The aim of this search is to find which of 12 films that contain gallium has a band gap of 1.796 eV, within 0.080 eV. The band gap is calculated for one candidate at a time with PBE in Quantum ESPRESSO.

The candidates and their mean nearest-neighbour distances, as known from earlier calculations, are summarised below.

| candidate | crystal structure | film | mean nearest-neighbour distance (Å) |
|---|---|---|---|
| Ga2InAsP2(100) | Imm2 | 8.1 Å | 2.4157 |
| Al2GaInN4(100) | I-4 | 11.5 Å | 1.8980 |
| GaInAsP(010) | Cm | 10.3 Å | 2.4499 |
| GaP(110) | zinc blende | 5.8 Å | 2.3615 |
| HfGaRh(10-10) | P-62m | 6.3 Å | 2.6246 |
| Ga2AsP(110) | Pmc2_1 | 10.3 Å | 2.3762 |
| MnGaNi2(100) | I4/mmm | 7.6 Å | 2.4826 |
| GaInP2(11-20) | P3m1 | 6.1 Å | 2.4077 |
| Al2Ga3As3P2(11-20) | R3m | 4.0 Å | 2.3695 |
| Ga3As2N(100) | Imm2 | 3.8 Å | 2.0667 |
| AlGaO3(100) | C2/m | 15.7 Å | 1.8460 |
| AlGaInP3(010) | Cm | 4.0 Å | 2.3455 |

Earlier results for films that contain gallium show that those with a larger mean nearest-neighbour distance mostly have a smaller band gap, and this guides the choice of candidates.

The first candidate is AlGaInP3(010), whose band gap comes out as 2.031 eV.

The result lies above the target. Accordingly, Ga2InAsP2(100) was selected, whose mean nearest-neighbour distance of 2.4157 Å is larger. Its calculation yielded 1.256 eV.

Joining the last two results by a straight line gives a mean nearest-neighbour distance of about 2.3668 Å for the target. Among those left, Al2Ga3As3P2(11-20) (2.3695 Å) is nearest, and its result was 1.837 eV.

This crystal meets the requirement, and the search is accordingly closed.